### Finding the pressure for a target volume per atom in Al2Ru (I4/mmm)

At which pressure does the volume per atom of Al2Ru (I4/mmm) come to 13.5 Å³? The answer is found by calculations with PBEsol in SIESTA. A deviation of up to 0.1 Å³ is accepted. Only the settings 0, 4, 8 and 12 GPa are available for runs.

A first calculation is made at 8 GPa. It returns 13.2 Å³. The value so far is too low. Since pressure lowers the volume per atom, the next setting is taken from the side this points to. That setting is 0 GPa. It gives 13.8 Å³.

A straight line through the last two runs reaches the target at about 4.0 GPa. The nearest available setting is 4 GPa. The run at 4 GPa gives 13.5 Å³. The target of 13.5 Å³ is reached within the tolerance. The search stops after three runs.

The following table summarizes every run. Rows follow the order in which the runs were made.

| pressure (GPa) | volume per atom (Å³) |
|---|---|
| 8 | 13.2 |
| 0 | 13.8 |
| 4 | 13.5 |